### Dependence of the volume per atom of BaTiO3 (Amm2) on biaxial strain in the (001) plane

For BaTiO3 (Amm2), the biaxial strain in the (001) plane was sought at which the volume per atom equals 12.79 Å³ to within 0.05 Å³, using UPET 0.3.1 with PET-MAD-S 1.6. Runs can be carried out at -2.4, -1.2, 0, +1.2 and +2.4 % and at no other settings.

At 0 %, the first calculation yielded 13.02 Å³.

Because stretching a crystal usually gives it more volume, a result that is too high indicates on which side the next setting lies. -2.4 % was therefore run, giving 12.55 Å³.

A straight line through the last two runs reaches the target at about -1.2 %. The nearest available setting, -1.2 %, gave 12.78 Å³.

The target of 12.79 Å³ is thereby met within the tolerance, and the search was stopped.

The sequence of runs is reproduced in the table that follows.

```
strain (%)  volume per atom (Å³)
0                          13.02
-2.4                       12.55
-1.2                       12.78
```